This search examines 10 crystals that contain aluminium for a band gap of 3.10 eV, with a tolerance of 0.10 eV. Each candidate is calculated individually with MS2, using GPAW. Structural relaxation was carried out beforehand with a different method, LDA. The mean atomic mass of each candidate is already known and is listed below.

| candidate | structure | mean atomic mass (u) |
|---|---|---|
| Al2GaInS6 | Cm | 43.09 |
| AlGaSbAs | P3m1 | 73.35 |
| Al3Ga5Sb3As2N3 | P3m1 | 61.67 |
| AlCuSe2 | I-42d | 62.12 |
| Al2GaInSe6 | Cm | 71.23 |
| AlN | wurtzite | 20.49 |
| ScAlInN3 | P3m1 | 38.13 |
| ZnAlGaS4 | I-4 | 41.48 |
| Al2GaInO6 | Cm | 33.45 |
| AlCu2BSe4 | I-4 | 60.10 |

In earlier results for crystals that contain aluminium, the crystals with a higher mean atomic mass mostly have a smaller band gap. The search makes use of this. Starting with Al2GaInS6, one obtains a band gap of 2.75 eV. Since the result is too low, the search moves to a lower mean atomic mass. The candidate ScAlInN3, whose mean atomic mass is 38.13 u, gives 2.06 eV. The value obtained for ScAlInN3 runs counter to the rule of thumb and lies further from the target. Other influences besides the mean atomic mass are thus at work, and the search goes on. As the result falls short of the target, the next candidate should have a lower mean atomic mass. AlN, at 20.49 u, is chosen and yields 4.73 eV. Drawing a straight line through the two most recent results, one expects the target at a mean atomic mass of roughly 31.26 u. Among those left, Al2GaInO6 (33.45 u) is nearest, and its result is 3.14 eV. This crystal therefore meets the target of 3.10 eV, and the search concludes after four runs.